For Pd (fcc), the question is which share of Pd replaced by Ru yields a Debye temperature of 387.4 K within 10.0 K. Calculations with PBEsol, carried out in VASP, provide the answer. No settings other than 0, 25, 50, 75 and 100 % were considered in the runs.

At 100 %, the initial run returns 553.8 K. With the extreme setting already giving too high a value, the search can only proceed in one direction. The next run therefore uses 75 %, and the value it gives is 524.4 K. That moved toward the target without reaching it. Continuing in the same direction to 50 % gives 445.8 K. Fitting a straight line to the last two results gives an estimate of about 31 %. The nearest available choice is 25 %, where the calculation returns 390.8 K. With the result now inside the tolerance, the search ends. It required four runs in all.